This search looked among 11 crystals that contain nitrogen for one with a band gap of 6.3 eV, within 0.1 eV. Candidates were calculated one after another using G0W0@PBEsol in VASP. The crystal structures had been relaxed with PBEsol before these calculations.

Each candidate's mean atomic mass was known beforehand, as listed here.

```
candidate,structure,mean atomic mass (u)
AgCNO,R3m,37.47
GaInN2,P3m1,53.14
AlN,rock salt,20.49
ScInN2,Cm,46.95
GaBPN,P3m1,31.38
Sc2AlInN4,P4/mmm,35.97
ScAl3N4,P-43m,22.74
ScIn2BN4,P3m1,42.68
AlBPN,P3m1,20.69
YScAlN3,P3m1,33.81
Al2GaN3,P6_3mc,27.62
```

Earlier results for crystals that contain nitrogen showed that those with a higher mean atomic mass mostly had a smaller band gap. This guided the choice of candidates. The first calculation, for ScAl3N4, gave a band gap of 4.4 eV. The result was below the target, and the next candidate was chosen with a lower mean atomic mass. This was AlN (20.49 u), which gave 6.3 eV. This was the crystal that had been looked for, and the search ended after two runs.